The question is which of 16 crystals that contain lanthanum has a maximum zone-centre phonon frequency without LO shift of 662.9 cm⁻¹, within 30.0 cm⁻¹. The maximum zone-centre phonon frequency without LO shift is calculated with PBEsol in VASP, one candidate at a time. Earlier calculations provide the bulk modulus of all candidates, as summarized below.

| candidate | structure | bulk modulus (GPa) |
|---|---|---|
| LaMg2Te3F | P-6m2 | 60.4 |
| LaAgPb2 | P4/nmm | 59.1 |
| LaScAl2O6 | P4/mmm | 211.6 |
| La2Bi | I4/mmm | 53.1 |
| KLaTe2 | R-3m | 26.8 |
| La2LuScO6 | P-6m2 | 143.6 |
| NaLaMg4As4 | P2/m | 51.6 |
| LaNi2B2C | I4/mmm | 181.2 |
| LaTlHg2 | Heusler | 60.8 |
| LaAlO3 | cubic perovskite | 209.1 |
| CaLaTiAlO6 | F-43m | 197.6 |
| LaRuC | P4/nmm | 63.7 |
| LaRu2Si2 | I4/mmm | 137.3 |
| LaHg | CsCl type | 58.6 |
| LaMg7 | P4/mmm | 37.6 |
| LaYSi | I4/mmm | 59.4 |

Earlier results for crystals that contain lanthanum show that those with a higher bulk modulus mostly have a higher maximum zone-centre phonon frequency without LO shift, and this guides the choice of candidates. Calculation starts with LaMg7, whose maximum zone-centre phonon frequency without LO shift comes out at 239.9 cm⁻¹. Since the result falls short of the target, the next choice is LaRu2Si2, whose bulk modulus of 137.3 GPa is higher. It yields 398.5 cm⁻¹. With the result below the target, the search moves to a higher bulk modulus and takes LaNi2B2C (181.2 GPa), which gives 1275.0 cm⁻¹. Following a straight line through the two latest results, the target lies at a bulk modulus near 150.5 GPa, so La2LuScO6 (143.6 GPa), the nearest remaining candidate, is tried and gives 645.3 cm⁻¹. The target of 662.9 cm⁻¹ is met by La2LuScO6, at 645.3 cm⁻¹, after four runs.